Question: at which pressure does the minimum direct gap of ZrSiS4 (I4_1/amd) reach 2.06 eV, within 0.01 eV? Calculations with r2SCAN in VASP are used to answer it. Runs are available only at 0, 1, 2 and 4 GPa.

Run 1 was made at 0 GPa and gave 2.02 eV. Too low at the extreme setting means every candidate left lies on one side of it. The next run uses 2 GPa and returns 2.09 eV. The next setting comes from a straight line through the last two runs, which hits the target at roughly 1.1 GPa. Nearest available is 1 GPa, with 2.05 eV. That is within tolerance of the target, so the search stops here.

The table below gives every run from this memo, in order of execution.

| pressure (GPa) | minimum direct gap (eV) |
|---|---|
| 0 | 2.02 |
| 2 | 2.09 |
| 1 | 2.05 |